Using GPAW 26.7.0 with HSE06@PBE, we locate the biaxial strain in the (001) plane at which Mo2TeSe2S (P2_1/m) reaches a band gap of 1.392 eV to within 0.010 eV. We relax all crystal structures with r2SCAN+D3(BJ) before these calculations. The available settings are limited to -1.2, 0, +1.2 and +2.4 %.

At +1.2 %, the first calculation yields 1.236 eV. The value falls short of the target. To find the direction, we run a second calculation at 0 %, which gives 1.369 eV. Since the previous step falls short, we proceed in the same direction to −1.2 %, which yields 1.398 eV. The search therefore ends after three runs, since the result falls within the tolerance. Between the runs, exactly 1.392 eV corresponds to roughly −0.95 %.

The table that follows gives each run described above, in chronological order.

```
strain (%)	band gap (eV)
1.2	1.236
0	1.369
-1.2	1.398
```